Target: a uniaxial stress of −1.1 GPa ± 0.1 GPa for MgSe2O5 (C2/c), by adjusting the strain along [001] under uniaxial stress. Calculations: PBEsol, VASP 6.6.1. Settings available for runs: -2.4, -1.2, +1.2 and +2.4 %. Intermediate values are not covered.

The search begins at +1.2 %, with a result of 0.5 GPa. So far the result is too high. It is known that more stretching needs more tensile stress, so −2.4 % is the next setting to try. It gives −1.1 GPa. This matches the target of −1.1 GPa within tolerance. The search stops after two runs.